Which of 14 crystals with the rock-salt structure has an elastic constant C11 of 105.7 GPa, within 20.0 GPa? The elastic constant C11 is calculated with SCAN in VASP, one candidate at a time.

The table gives the mean nearest-neighbour distance of the candidates, known from earlier calculations.

| candidate | mean nearest-neighbour distance (Å) |
|---|---|
| CsF | 2.99 |
| KI | 3.53 |
| ZrC | 2.35 |
| ZrN | 2.29 |
| InSe | 2.93 |
| PbSe | 3.07 |
| NaI | 3.21 |
| LiF | 1.99 |
| PbTe | 3.25 |
| NaF | 2.27 |
| InS | 2.81 |
| CsI | 3.88 |
| SnTe | 3.17 |
| TaC | 2.22 |

The search is guided by a trend seen in earlier results for crystals with the rock-salt structure: where the mean nearest-neighbour distance is larger, the elastic constant C11 is mostly lower. Starting with ZrC, the result is 479.2 GPa. This is too high, so the next candidate has a larger mean nearest-neighbour distance: PbTe, at 3.25 Å. It gives 117.7 GPa. This is the crystal that was looked for, and the search stops here.